Matching a set volume per atom within crystals of space group P3m1

Among 11 crystals of space group P3m1, one with a volume per atom within 0.60 Å³ of 23.03 Å³ is sought. Calculations with r2SCAN+rVV10 in VASP are run for one candidate at a time. Known values of mean atomic mass for all candidates are listed here.

```
candidate    mean atomic mass (u)
W4Se7S                     110.02
Mo2TeSeS2                   77.10
In2B4PN5                    31.16
Ta2Re2Te7Se                142.21
Ta2Si4GeC5                  50.58
Zr3CoNi2Si3                 59.36
Al3In3PN5                   43.87
ZrHfCN                      73.93
HfTiNbN3                    60.21
Al2GaAs2N                   47.92
TaNbTe3S                   114.79
```

The choice of candidates follows a pattern seen in earlier results for crystals of space group P3m1: a higher mean atomic mass mostly comes with a larger volume per atom. For Mo2TeSeS2, the first candidate, the result is 20.33 Å³. That is too low, so a crystal with a higher mean atomic mass comes next: W4Se7S, with 110.02 u. It gives 20.42 Å³. Since the value is below the target, a candidate with a higher mean atomic mass is chosen: TaNbTe3S, at 114.79 u. Its result is 25.47 Å³. After three runs, the search ends without a match. Judging from the computed results and the search rule, the mean atomic mass of the wanted crystal is expected to lie between 110.02 u and 114.79 u. No remaining candidate has a mean atomic mass in that interval. The closest result was that of TaNbTe3S, with 25.47 Å³.